**Finding the strain along [1-100] under uniaxial stress that gives Cd2TeSe (P3m1) a target volume per atom**

The goal is a volume per atom of 31.17 Å³, within 0.01 Å³, for Cd2TeSe (P3m1), and the setting we vary is the strain along [1-100] under uniaxial stress. All runs use PBEsol in SIESTA. Because runs can only be done at -3, -2, -1 and 0 %, the question has to be settled at one of these settings.

The search begins at 0 %, where the value is 31.34 Å³. Our current value is too high. Physics points the way here: stretching a crystal usually gives it more volume. Following that, we moved to −2 % and obtained 31.17 Å³. That meets the target: at −2 % the value is 31.17 Å³, after two runs in total.